### Finding a crystal with a set effective hole mass among crystals that contain tellurium

For 9 crystals that contain tellurium, PBE calculations in GPAW determine the effective hole mass one crystal at a time until one matches 0.482 mₑ within 0.080 mₑ. The following table lists the band gap for each candidate, taken from earlier calculations.

```json
[
  {"candidate": "Zn4CdTe4S (Imm2)", "band gap (eV)": 0.919},
  {"candidate": "Cd6TeSeS4 (C222)", "band gap (eV)": 0.672},
  {"candidate": "ZnCd2Te2Se (I-4m2)", "band gap (eV)": 0.554},
  {"candidate": "Li2GeTeO6 (R3)", "band gap (eV)": 1.607},
  {"candidate": "SrAl4PbTe8 (P422)", "band gap (eV)": 1.468},
  {"candidate": "MnZn2Te3 (Imm2)", "band gap (eV)": 0.512},
  {"candidate": "Cd8TeSe7 (P3m1)", "band gap (eV)": 0.480},
  {"candidate": "Li2SnTeO6 (R3)", "band gap (eV)": 1.601},
  {"candidate": "ZnCd3Te3Se (R3m)", "band gap (eV)": 0.538}
]
```

Among crystals that contain tellurium, a larger band gap mostly goes with a larger effective hole mass, according to earlier results. The search uses this to pick candidates. The search begins with ZnCd2Te2Se, which gives 0.144 mₑ. The result falls short of the target. We pick Zn4CdTe4S, with a larger band gap of 0.919 eV, and obtain 0.191 mₑ. Too low, so we choose SrAl4PbTe8, whose band gap is larger at 1.468 eV. Its result is 0.626 mₑ. The search ends without a match. The results so far and the rule that guides the search indicate that the wanted crystal should have a band gap between 0.919 eV and 1.468 eV, but no untried candidate falls in that range. The closest result is that of SrAl4PbTe8, at 0.626 mₑ.